Finding a crystal with a set lattice parameter a among crystals of the NiAs type

We have 12 crystals of the NiAs type and want one with a lattice parameter a of 4.05 Å, allowing 0.05 Å. Calculations with CHGNet 0.3.0 in the chgnet package are made for one candidate at a time.

The following table gives the mean atomic mass of all candidates, known before the search begins.

```
candidate  mean atomic mass (u)
TcN                        55.5
NbC                        52.5
AlAs                       51.0
FeSb                       88.8
MoN                        55.0
NiS                        45.4
PtTe                      161.3
CuSn                       91.1
SiC                        20.0
PbTe                      167.4
RhBi                      155.9
ZnS                        48.7
```

A useful guide comes from earlier results for crystals of the NiAs type. Those with a higher mean atomic mass mostly have a larger lattice parameter a, so we pick candidates with this in mind.

Our first candidate, SiC, has a lattice parameter a of 2.84 Å. The result is below the target. We therefore try CuSn, with a higher mean atomic mass of 91.1 u, and obtain 4.21 Å. Joining the last two results by a straight line, we expect the target at a mean atomic mass near 82.8 u. The closest remaining candidate is FeSb (88.8 u), which gives 4.05 Å. This is the crystal we were looking for, and the search ends here after three runs.